We want the shear strain between [001] and [110] that brings the band gap of AlAs (zinc blende) to 2.11 eV, give or take 0.01 eV. Calculations with DSH, run in VASP 6.6.1, are used to find it. The geometries used here come from an earlier relaxation with r2SCAN. Only 0, +1.2, +2.4 and +3.6 % are on offer as run settings.

The first run, at 0 %, gives 2.24 eV.

As the opening run used the end-most setting and the result was too high, the search can only go one way from here. +2.4 % gave 2.11 eV. Inside the tolerance, so no further runs are needed. Two runs in all.